## Search of films that contain lanthanum for a given ionisation energy

This search looks for a crystal among 9 films that contain lanthanum whose ionisation energy comes to 5.7 eV, to within 0.1 eV. Each is calculated in turn with HSE06 in VASP 6.6.1. These calculations start from structures relaxed with PBE. For each candidate, band gap is already known from earlier calculations:

| candidate | crystal structure | film | band gap (eV) |
|---|---|---|---|
| La2YSc2InN6(010) | – | 7 Å, La at the surface | 1.1 |
| La2TeO2(101) | I4/mmm | 11.8 Å | 2.1 |
| CaLaAlO4(100) | I4mm | 7.5 Å | 4.3 |
| La2Y3Sc5N10(100) | – | 8 Å, La at the surface | 0.4 |
| Na2LaLuS4(010) | C2/m | 10.1 Å | 3.0 |
| LaYSc2In2N6(110) | – | 10 Å, La at the surface | 1.3 |
| LaCuSeO(100) | P4/nmm | 8.1 Å | 2.4 |
| LaCuO2(11-20) | R-3m | 7.7 Å | 3.4 |
| LaLuO3(11-20) | P3m1 | 7.5 Å | 3.9 |

Earlier results on films that contain lanthanum show a trend: where band gap is larger, ionisation energy is mostly higher. Candidates are chosen with this in mind.

1. Starting point La2TeO2(101), result 3.1 eV.
2. The result is below target, so CaLaAlO4(100), with a larger band gap of 4.3 eV, is next. It gives 5.8 eV.

That matches the target of 5.7 eV, so this crystal is the answer. Search closed after two runs.